I want to find which of 12 crystals that contain copper has a formation energy of -2.4125 eV/atom, within 0.0300 eV/atom. I calculate the formation energy for one candidate at a time with r2SCAN in the unnamed plane-wave code. The mean atomic mass is already known for every candidate and is listed below.

```
candidate            mean atomic mass (u)
BeCu2GeTe2Se2 (C2)                  77.73
Cu2HgSiTeSeS2 (Cm)                  78.31
Cu3AsSe2S2 (Cmm2)                   60.95
NiCu4Sn (C2)                        71.93
NiCu2Pt (I4/mmm)                    95.22
Al2CuRh (C2/m)                      55.10
Na4CuPdF8 (P-1)                     29.57
TiZnCu2Se2S2 (Fmm2)                 57.80
Y2Ga8Cu (P4/mmm)                    72.65
Al3NiCuRu (P4mm)                    50.71
Cu5Pt3 (R-3m)                      112.87
Cu2HgGeS4 (I-42m)                   66.07
```

I go by a trend among crystals that contain copper: a higher mean atomic mass usually comes with a higher formation energy.

I started with Cu2HgGeS4 and got -0.3977 eV/atom. Above target. Next candidate: Na4CuPdF8, mean atomic mass 29.57 u, which is lower. It gives -2.4037 eV/atom. That matches -2.4125 eV/atom within tolerance, so I have my crystal.